This part looks for the strain along [0001] under uniaxial stress that gives WS2 (R3m) a band gap of 0.92 eV, within 0.01 eV. All runs use LDA in FLEUR MaX-R8.1. Before these calculations, all structures were relaxed with PBE+D3(BJ). We can only run the calculation at -1, 0, +1 and +2 %.

The starting point is 0 %, with a result of 0.82 eV. That is too low, and one run does not tell us which way to go, so we try a second run at +1 %. It gives 0.87 eV.

Following a straight line through the last two runs, the target falls at about +2.0 %. So the next run is at +2 %, the nearest available setting, giving 0.92 eV. That falls within the tolerance, which finishes the search after three runs.